### Strain along [001] under uniaxial stress as a control on the volume per atom of MgScNO (P4/mmm)

Using LDA in GPAW, we look for the strain along [001] under uniaxial stress that brings the volume per atom of MgScNO (P4/mmm) to 10.20 Å³, allowing a tolerance of 0.01 Å³. It should be kept in mind that the calculations were restricted to -2.4, -1.2, 0, +1.2 and +2.4 %.

A first calculation at 0 % gives a value of 10.13 Å³.

The current value is too low, and the physics offers a clear guide here: stretching a crystal usually gives it more volume. Following this, the search turns to +2.4 %, where the value is 10.27 Å³.

Fitting a straight line to the last two results gives an estimate of about +1.2 %. The nearest available choice is +1.2 %, where the calculation returns 10.20 Å³.

With the result now inside the tolerance, the search ends. It required three runs in all.